Strain normal to the plane of Cr2AlC (P6_3/mmc) as a function of biaxial strain in the (0001) plane

The aim was to find the biaxial strain in the (0001) plane that brings the strain normal to the plane of Cr2AlC (P6_3/mmc) to -0.671 %, within 0.100 %. I calculated it with PBE in VASP. Only the settings -2, -1, +1 and +2 % are open to calculation here.

My first run was at -1 %, and the result is 0.592 %. So far the value is too high. Since a crystal that is stretched in a plane usually gets thinner across it, I moved to +2 %, which gives -1.224 %.

Drawing a straight line through the last two points puts the target at about +1.1 %. At +1 %, the closest available setting, the result is -0.606 %. This is within the tolerance, so I ended the search here.

The table below lists all runs described above, in the order in which I made them.

| strain (%) | normal strain (%) |
|---|---|
| -1 | 0.592 |
| 2 | -1.224 |
| 1 | -0.606 |